### The band gap of crystals of space group P-4m2 that contain oxygen and a search for a chosen value

Here we search 11 crystals of space group P-4m2 that contain oxygen for one whose band gap comes to 1.90 eV within 0.10 eV. Calculations with LDA in GPAW are run for one candidate at a time.

We begin with what earlier calculations tell us: the volume per atom of every candidate, shown in the table below.

```
candidate     volume per atom (Å³)
LaTaO4                        12.0
ZrHfO4                        10.6
TaAlO4                         9.5
ZrGeO4                        10.2
ZrNbO4                        10.3
ZnSnO2                        14.1
Hf3SnO8                       10.7
ZnCdO2                        13.2
Ba3Sr3SnPbO2                  28.4
MgZn3O4                       11.3
ScNbO4                        10.0
```

Our choice was guided by earlier results for crystals of space group P-4m2 that contain oxygen, which show that those with a larger volume per atom mostly have a smaller band gap. Our first choice is TaAlO4, with a calculated band gap of 3.06 eV. That lies above the target, so we move to ZnSnO2, which has a larger volume per atom of 14.1 Å³. The calculation gives 0.00 eV. From a linear estimate based on the last two results, a volume per atom of about 11.2 Å³ should reach the target. The best match left is MgZn3O4, at 11.3 Å³, which gives 1.27 eV. A linear estimate from the last two results points to a volume per atom of roughly 9.9 Å³. Among the crystals not yet calculated, ScNbO4 is nearest at 10.0 Å³, and we obtain 1.87 eV. That matches the target of 1.90 eV, and so this crystal is the one sought. The search took four runs in total.